### Screening crystals of space group Pm for a target formation energy

This search looked for a crystal among 12 crystals of space group Pm whose formation energy was -0.83 eV/atom to within 0.07 eV/atom. Each candidate was calculated separately with PBEsol in VASP. The candidates and their known mean atomic mass were as follows.

\begin{tabular}{lr}
\hline
candidate & mean atomic mass (u) \\
\hline
Nb3CoNi4Si4 & 57.1 \\
Ni6PdIrSi8 & 54.7 \\
ScGa3N4 & 38.8 \\
Ni2PtSi2Ge & 73.5 \\
CoAu2PtSi4 & 95.0 \\
Ti3NiSi4 & 39.3 \\
La2BrCl5 & 66.9 \\
ZnHg3Se2S2 & 111.2 \\
ZrSn2N4 & 55.0 \\
AlGa4In3N8 & 47.6 \\
ScZn2GaIn2O8 & 43.1 \\
NbSb2PO10 & 37.7 \\
\hline
\end{tabular}

Earlier results for crystals of space group Pm showed that those with a higher mean atomic mass mostly had a higher formation energy. This guided the choice of candidates.

1. The first candidate was Nb3CoNi4Si4, with a formation energy of -0.68 eV/atom.
2. Being too high, the value called for a crystal with a lower mean atomic mass. ZrSn2N4, at 55.0 u, was chosen and gave -0.37 eV/atom.
3. The result for ZrSn2N4 moved away from the target, against the rule of thumb, so mean atomic mass was not all that counted. The search continued. To bring the value down toward the target, ScGa3N4 was taken next for its lower mean atomic mass of 38.8 u. The result was -0.86 eV/atom.

This crystal was accepted as the one sought, which ended the search.